On the dependence of the volume per atom of CrCo2Ge (Heusler) on biaxial strain in the (110) plane

The aim is to find, by calculation with PBEsol in VASP, the biaxial strain in the (110) plane for which the volume per atom of CrCo2Ge (Heusler) equals 10.68 Å³ within 0.03 Å³. Calculations are available at -4.5, -3, -1.5 and 0 % and at no other settings.

Starting at 0 % gives a value of 11.32 Å³. The value so far is too high. Since stretching a crystal usually gives it more volume, the next setting is −3 %, which gives 10.90 Å³. Fitting a straight line to the last two runs gives an estimate of about −4.6 % for the target. With −4.5 % as the nearest available setting, the result is 10.69 Å³. This lies within the tolerance of the target, and the search ends after three runs.